# Search over biaxial strain in the (0001) plane for a given volume per atom in MgZn3S4 (P3m1)

For MgZn3S4 (P3m1), the biaxial strain in the (0001) plane that gives a volume per atom of 20.21 Å³, within 0.04 Å³, is sought here with PBEsol in the unnamed plane-wave code. Calculations can be carried out only at the following settings: -1.5, -0.75, 0, +0.75 and +1.5 %.

The search starts at 0 %, which gives 20.01 Å³. Because stretching a crystal usually gives it more volume, a value that is too low indicates which side to search next. The choice is +1.5 %, giving 20.41 Å³. A straight line through the last two runs reaches the target at about +0.75 %. The nearest available setting is +0.75 %, which gives 20.21 Å³. This is within the tolerance of the target, and the search ends.